The target here is a bulk modulus of 154.3 GPa for CoSi2 (fluorite), accepted within 2.0 GPa. Runs at different values of the share of Co replaced by Ni are calculated with PET-OMAD-S in UPET 0.3.1 until one meets it. Only the settings 0, 25, 50, 75 and 100 % can be computed.

The first run, at 50 %, gives 172.0 GPa. That is higher than needed. To find out which way to go, a second run is made at 100 %, with the result 155.5 GPa. With this result inside the tolerance, the workflow stops, having used two runs in total.